What pressure gives GeBi2Te4 (R-3m) the minimum direct gap we want?

We want the pressure at which GeBi2Te4 (R-3m) has a minimum direct gap of 0.39 eV, to within 0.01 eV, and we find it with rev-vdW-DF2 calculations in VASP. The possible settings are 0, 1.5, 3 and 4.5 GPa. Runs at other values are not an option.

To begin with, a run at 0 GPa gives 0.50 eV. The opening run sat at one end of the range of settings, and its value was too high. With only one direction left to explore, we move to 1.5 GPa, which produces 0.42 eV. The step was in the right direction but too short, so we go on to 3 GPa and get 0.39 eV. This is close enough to the target of 0.39 eV, and the search stops.